## Finding the strain along [11-20] under uniaxial stress that gives BN (P6_3/mmc) a desired mean nearest-neighbour distance

The question addressed here is at which strain along [11-20] under uniaxial stress the mean nearest-neighbour distance of BN (P6_3/mmc) reaches 1.4420 Å, within 0.0008 Å, and it is answered by rev-vdW-DF2 calculations in Quantum ESPRESSO. Calculations are available only at -2, -1, 0, +1 and +2 %, so the answer can be given only in terms of these settings.

Starting at 0 %, the first run returns 1.4506 Å. The present value is too high. Given that stretching a crystal usually moves its atoms apart, the appropriate step is towards -1 %, and the run at that setting returned 1.4425 Å. This lies within the tolerance of the target, and the search therefore ends here.